Which strain along a shortest lattice vector under uniaxial stress gives WS2 (single layer) the ionisation energy I want

Goal: an ionisation energy of 5.676 eV for WS2 (single layer), within 0.004 eV, by adjusting the strain along a shortest lattice vector under uniaxial stress. Calculations: PBE, GPAW 26.7.0. Runs are possible at 0, +1.5, +3 and +4.5 % and at no other settings.

First run: 0 %, result 5.723 eV.

Since the starting setting was already an extreme one and the result was too high, I could only move in one direction. The next run, with +3 %, gives 5.678 eV. The target of 5.676 eV is met within the tolerance, and the search stops.